We want the share of P replaced by N at which GaP (zinc blende) has a mean nearest-neighbour distance of 1.969 Å, to within 0.020 Å. The runs below use PBE in Quantum ESPRESSO 7.5. Keep in mind that the calculations are available at 0, 25, 50, 75 and 100 % and at no other settings.

Run 1 is at 50 % and yields 2.126 Å. Since the value is too high and one run says nothing about direction, we add a run at 25 %, which yields 2.183 Å.

Wrong direction. The next run is on the other side, at 75 %, and yields 2.056 Å. The direction was right, but the step was too short. The next run, further on at 100 %, gives 1.969 Å. That meets the target: at 100 % the value is 1.969 Å.